I now ask what biaxial strain in the (0001) plane brings the mean nearest-neighbour distance of ZnSnO3 (R-3) to 2.0544 Å, allowing a tolerance of 0.0020 Å. To find out, I carried out a series of PBEsol calculations in VASP. Calculations are available only at the following settings: 0, +1, +2 and +3 %.

At 0 %, the starting point, the result is 2.0330 Å. The value so far is too low. Since stretching a crystal usually moves its atoms apart, I move to +2 %, which gives 2.0500 Å. Since the last change brought the value closer but not close enough, I went further, to +3 %, where the result is 2.0585 Å. Since the results for +2 % and +3 % enclose the target of 2.0544 Å and no setting lies between these two, the search cannot go further, although neither result is within the tolerance. A linear estimate puts the target at about +2.5 %. The best available setting is +3 %, with 2.0585 Å.